Search over biaxial strain in the (001) plane for a prescribed band gap of SiGeSn2O8 (P2/m)

The biaxial strain in the (001) plane is varied until the band gap of SiGeSn2O8 (P2/m) equals 3.61 eV to within 0.02 eV. Each run is a calculation with HSE06 in VASP. Prior to these calculations, all structures were relaxed with PBEsol. The set of admissible settings is restricted to -3, -2, -1 and 0 %.

The search begins at 0 %, where the result is 3.30 eV.

With the first run placed at the limit of the range and its value below the target, the choice of direction is fixed. The workflow proceeds to -1 %, for which the result is 3.44 eV.

Fitting a straight line to the two most recent runs gives an estimate of about -2.2 %. The nearest setting that can be used is -2 %, where the result is 3.60 eV.

This value agrees with the target of 3.61 eV within the tolerance, so no further run is required.